The aim here is to find the pressure for which Al2SbP (P4/mmm) has a mean nearest-neighbour distance of 2.631 Å, to within 0.003 Å. Calculations were carried out with GPAW at the PBEsol level. Runs are available at 0, 1.5, 3 and 6 GPa and at no other settings.

A calculation at 0 GPa gives a value of 2.687 Å. The current value is too high. As pressure usually brings the atoms closer together, the appropriate next setting is 3 GPa, and this yields 2.656 Å. A linear estimate based on the last two points places the target near 5.4 GPa. We therefore ran at 6 GPa, the closest setting available, and obtained 2.630 Å. With the target of 2.631 Å now matched within the tolerance, the search ends after three runs.